# Finding the right longitudinal speed of sound among crystals that contain iron

We want a crystal with a longitudinal speed of sound of 5.68 km/s, within 0.09 km/s, from a list of 12 crystals that contain iron. Method: MACE-MPA-0, program: MACE, one candidate per run. The table below gives the volume per atom of each candidate, taken from earlier calculations.

| candidate | volume per atom (Å³) |
|---|---|
| Fe7W (Im-3m) | 12.12 |
| ScTiFe2O6 (R3) | 11.27 |
| Ta2FeRu (P4/mmm) | 15.08 |
| Fe3Au (Cu3Au type) | 13.52 |
| FeNiCuPd (Pmm2) | 12.79 |
| Fe2Ni4Ir3 (Imm2) | 12.53 |
| Mn2CdFe4Sn (R-3m) | 13.88 |
| Sc3ZrHf2FeTe2 (Amm2) | 21.43 |
| MnFe2Ni5 (Cmmm) | 11.33 |
| MnFeCo2 (P4/mmm) | 11.73 |
| ZrFe6Si5Ge (P-6m2) | 12.55 |
| Mn2FeCo2Ni7 (Pm) | 11.34 |

The choice is guided by earlier results for crystals that contain iron, where a larger volume per atom mostly came with a lower longitudinal speed of sound.

The first run is Ta2FeRu, giving 4.70 km/s. That falls short. Trying a smaller volume per atom with Fe7W (12.12 Å³) gives 5.72 km/s. So this crystal is the one the search was after. Done after two runs.